**Search over biaxial strain in the (100) plane for a set minimum direct gap of SnSiO4 (Cmmm)**

The question is which biaxial strain in the (100) plane brings the minimum direct gap of SnSiO4 (Cmmm) to 2.11 eV, within 0.03 eV. Calculations with PBE in the unnamed plane-wave code answer it. The available settings are -1.6, -0.8, 0, +0.8 and +1.6 %. No others can be run.

The first run, at 0 %, gives 1.83 eV. The value is too low, and one run gives no direction. So the next run is at +0.8 %. It gives 1.71 eV. The linear estimate from the last two runs is about −1.87 %. The closest setting on offer is −1.6 %. The result is 2.09 eV. This is within the tolerance. The search ends.